### A search among crystals of space group P4/mmm for a prescribed longitudinal speed of sound

The target is a longitudinal speed of sound of 10.4 km/s, within 0.1 km/s, among 12 crystals of space group P4/mmm. The longitudinal speed of sound is obtained for one candidate at a time from PBEsol calculations in the unnamed code. The mean nearest-neighbour distance of each candidate is known from earlier calculations and is listed below.

| candidate | mean nearest-neighbour distance (Å) |
|---|---|
| Ti2GaMo | 2.701 |
| InAuSn2 | 3.169 |
| InMo3 | 2.733 |
| Al4Ni3Ag | 2.497 |
| Ti2CN | 2.123 |
| Zr4AgAu | 2.969 |
| Ba2ZrHfO6 | 2.254 |
| TaAlIr2 | 2.636 |
| VWSi2Ge2 | 2.614 |
| AlCu2W | 2.546 |
| TiNbAl2 | 2.803 |
| Ca6SiGeO2 | 2.524 |

In earlier results for crystals of space group P4/mmm, the mean nearest-neighbour distance and the longitudinal speed of sound mostly move in opposite directions: a larger mean nearest-neighbour distance goes with a lower longitudinal speed of sound. This is used to select candidates.

A first calculation for InMo3 yields 5.3 km/s.

This is too low, so a crystal with a smaller mean nearest-neighbour distance is taken next: Ti2CN, whose mean nearest-neighbour distance is 2.123 Å. It gives 10.4 km/s.

Having reached the target after two runs, the search ends with this crystal.